To find a crystal among 14 crystals of two elements whose maximum zone-centre phonon frequency without LO shift equals 270 cm⁻¹ within 20 cm⁻¹, we calculated the maximum zone-centre phonon frequency without LO shift candidate by candidate using PET-OMAD-S in UPET 0.3.1. Each candidate's mean atomic mass was known beforehand and is given in the table below.

| candidate | mean atomic mass (u) |
|---|---|
| OsS2 (Pa-3) | 84.8 |
| InI (Cmcm) | 120.9 |
| NbP2 (P6/mmm) | 51.6 |
| GeO2 (P3_121) | 34.9 |
| CaCd (CsCl type) | 76.2 |
| PtSb2 (Pa-3) | 146.2 |
| Na3Sb (Fm-3m) | 47.7 |
| TiMo (CsCl type) | 71.9 |
| Ge2C (I4_1/amd) | 52.4 |
| Si5Sn (P-3m1) | 43.2 |
| NbAl5 (P6_322) | 38.0 |
| WSe3 (P6/mmm) | 105.2 |
| Mg2Pb (antifluorite) | 85.3 |
| HfSi (Pnma) | 103.3 |

Since earlier results for crystals of two elements show that a lower maximum zone-centre phonon frequency without LO shift is mostly found where the mean atomic mass is higher, the search was directed accordingly.

The initial calculation, for HfSi, gives 395 cm⁻¹.

This is above the target, so we turned to a crystal with a higher mean atomic mass, namely WSe3 (105.2 u), which gives 265 cm⁻¹.

With agreement within the tolerance, this crystal is the one sought, found after two runs.